The target was a minimum direct gap of 4.811 eV, within 0.010 eV, for Hf2SiGeO8 (I-4), to be reached by choosing the pressure. The calculations were done with PBEsol in ABINIT 10.8.3. The calculations could be set up only at the following settings: 0, 3, 6 and 12 GPa.

The starting point was 12 GPa, where the value came out as 4.914 eV.

Because the first run had already used an extreme setting and its value was too high, the search could only move in one direction. The next run used 6 GPa, which gave 4.808 eV.

This met the target within the tolerance. In all, two runs were made.

Exactly 4.811 eV would have been reached at about 6.17 GPa, interpolating between the runs.